GPAW calculations with PBEsol guide the search. The target is an ionisation energy of 4.865 eV for MoTe2 (P6_3/mmc), within 0.006 eV. We vary the number of layers. The geometries are those relaxed with r2SCAN+rVV10, not with the method used for the values. We can run the calculation only at 1, 2, 3 and 4 layers.

We start at 2 layers. The result is 4.940 eV. This is above the target. We do not yet know the direction, so a second run at 3 layers follows. It yields 4.865 eV. Target met: 3 layers yields 4.865 eV. This takes two runs.